Matching a wanted density within crystals that contain sulfur

The aim is to find, among 10 crystals that contain sulfur, one with a density of 5.4 g/cm³ to within 0.2 g/cm³. Each candidate is calculated in turn with BLYP in the unnamed code. The table below lists the mean atomic mass of each candidate, which is already known:

| candidate | structure | mean atomic mass (u) |
|---|---|---|
| ZnS | zinc blende | 48.7 |
| BaS | rock salt | 84.7 |
| SnS | zinc blende | 75.4 |
| MgS | zinc blende | 28.2 |
| CdS | zinc blende | 72.2 |
| Li2S | antifluorite | 15.3 |
| ZrS | rock salt | 61.6 |
| HgS | zinc blende | 116.3 |
| PbS | rock salt | 119.6 |
| LaS | rock salt | 85.5 |

Earlier results for crystals that contain sulfur show that those with a higher mean atomic mass mostly have a higher density. This guides the choice of candidates.

Starting with MgS, we obtain 2.0 g/cm³. The result falls short of the target. We move to a higher mean atomic mass and take LaS (85.5 u), which yields 5.3 g/cm³. The result is close enough to 5.4 g/cm³, and this crystal completes the search.